At which biaxial strain in the (001) plane does the density of WMo (CsCl type) reach 14.414 g/cm³, within 0.030 g/cm³? Calculations with PBE+rVV10L in VASP answer this. The search is limited to the settings -0.75, 0, +0.75 and +1.5 %, since runs are possible there and nowhere else.

The first run, at 0 %, gives 14.645 g/cm³. So far the result is too high. It is known that stretching a crystal usually lowers its density. This points to +0.75 % as the next setting, which gives 14.506 g/cm³. A straight line through the last two runs reaches the target at about +1.25 %. The nearest available setting is +1.5 %, which gives 14.363 g/cm³. The search ends without a match. Between +0.75 % and +1.5 %, two adjacent settings, the result passes 14.414 g/cm³, yet neither lands within the tolerance. +1.5 % comes closest, giving 14.363 g/cm³. Interpolating linearly between them gives a setting of about +1.23 %.